Here we have 13 crystals that contain hafnium. We want one whose density is 12.118 g/cm³, give or take 0.200 g/cm³. The runs use PBEsol in the unnamed code, one candidate at a time. The mean atomic mass is already known for every candidate. The table lists it.

| candidate | structure | mean atomic mass (u) |
|---|---|---|
| HfTiSiSnO8 | I-4m2 | 41.76 |
| HfTiSi4N8 | Pm | 32.20 |
| Zr2Hf4SiGeO16 | P-4m2 | 52.21 |
| Hf2PC | P-3m1 | 99.99 |
| Hf3As2 | C2/m | 137.06 |
| HfAl2W3C2 | P3m1 | 101.00 |
| KEuHfWO6 | F-43m | 64.94 |
| Hf2TiTaSi4 | Pmm2 | 87.27 |
| HfAl3 | I4/mmm | 64.86 |
| Zr2HfWO8 | P-4m2 | 56.06 |
| HfTiAsC | P3m1 | 78.32 |
| Hf3Mo3C2N4 | P-3m1 | 75.28 |
| HfAl2 | I4/mmm | 77.48 |

Earlier results for crystals that contain hafnium show a pattern. Those with a higher mean atomic mass mostly have a higher density. We use this to choose the next candidate.

Our first choice is Hf2PC. The calculated density is 11.217 g/cm³.

Too low. We need a higher mean atomic mass, so we take HfAl2W3C2 (101.00 u). It gives 12.222 g/cm³.

With this crystal the search is complete.